Screening films that contain gallium by electron affinity

Which of 10 films that contain gallium has an electron affinity of 4.35 eV, within 0.04 eV? The electron affinity is calculated with r2SCAN in VASP 6.6.1, one candidate at a time. Before these calculations, all structures had been relaxed with PBE.

The band gap of every candidate is known from earlier calculations:

```
candidate,crystal structure,film,band gap (eV)
Al2GaAs3(100),–,"10 Å, As at the surface",1.1
GaInSbP(11-20),P3m1,4.3 Å,1.6
Al2GaP3(010),Imm2,5.8 Å,0.9
Ga2AsN(11-20),P3m1,3.6 Å,2.4
AlGaBiSb(11-20),–,"9 Å, Bi at the surface",0.8
AlGaInP3(010),Imm2,8.0 Å,1.5
Ga5As3P2(11-20),R3m,6.0 Å,0.6
GaAlP2(11-20),R3m,7.8 Å,1.7
ScGaO3(001),C2/m,11.7 Å,3.0
GaInAs2(11-20),P3m1,8.4 Å,1.4
```

In earlier results for films that contain gallium, those with a larger band gap mostly have a smaller electron affinity. The choice of candidate follows this trend.

1. First calculated is ScGaO3(001): 3.92 eV.
2. The value falls short of the target, which points to a smaller band gap. Ga2AsN(11-20), with 2.4 eV, gives 3.16 eV.
3. For Ga2AsN(11-20), the result moved away from the target. The band gap is only a rough guide, and another candidate comes next. Since the result lies below the target, Ga5As3P2(11-20) comes next, with a smaller band gap of 0.6 eV. Its value is 4.77 eV.
4. Linear estimate: a band gap of about 1.1 eV. Nearest remaining candidate: Al2GaAs3(100), at 1.1 eV, giving 4.35 eV.

With this result, the crystal sought is found after four runs.